The search covers 9 films that contain scandium. Its aim is an ionisation energy of 4.22 eV, within 0.10 eV. Each step is one calculation with HSE06 in VASP 6.6.1. Relaxation of the structures was done separately, with r2SCAN.

The band gap of every candidate is known from earlier calculations. It is listed below.

| candidate | crystal structure | film | band gap (eV) |
|---|---|---|---|
| ScAl3N4(11-20) | P3m1 | 6.4 Å | 3.67 |
| ScAlIn2N4(010) | Cm | 8.5 Å | 2.18 |
| ScInO3(11-20) | P3m1 | 8.4 Å | 3.51 |
| ScGaN2(11-20) | P3m1 | 10.1 Å | 2.93 |
| Sc3AlN4(11-20) | R-3m | 4.7 Å | 0.90 |
| YScInN3(110) | I4mm | 7.0 Å | 1.78 |
| ScNbO4(001) | P2/c | 5.1 Å | 4.33 |
| MgSc2GeO6(010) | P2_1/c | 8.0 Å | 4.53 |
| YScN2(100) | P4/nmm | 8.4 Å | 0.78 |

The choice of candidate follows a rule for films that contain scandium. In earlier results, a larger band gap mostly came with a higher ionisation energy.

1. First, MgSc2GeO6(010) is calculated. It gives 7.34 eV.
2. This is above the target. The next candidate should have a smaller band gap. The choice is YScInN3(110) (1.78 eV), which gives 4.25 eV.

The crystal matches the target within the tolerance. No further candidates are needed.